**Searching single layers that contain sulfur for a target in-plane Young's modulus**

The question is which of 8 single layers that contain sulfur has an in-plane Young's modulus of 62.8 N/m, within 3.0 N/m. We calculate the in-plane Young's modulus for one candidate at a time, with PET-MAD-S 1.6 in UPET. The following table gives, for each candidate, the mean nearest-neighbour distance as found in earlier calculations.

```
candidate	mean nearest-neighbour distance (Å)
NaGaSeS	2.6113
Hf3Se5S	2.6139
Pb2SeS	2.7222
TiSeS	2.4623
PbS	2.6639
Mo3Se2S4	2.4347
MoS2	2.4087
Ga6Te2Se3S	2.4535
```

Previous results for single layers that contain sulfur suggest a rule we can use here: a larger mean nearest-neighbour distance mostly comes with a lower in-plane Young's modulus. We pick candidates accordingly.

The first calculation, for Pb2SeS, gives 31.5 N/m. The value falls short of the target. A candidate with a smaller mean nearest-neighbour distance is Hf3Se5S (2.6139 Å), and its result is 63.5 N/m. Hence this crystal is the one we set out to find, and the search ends.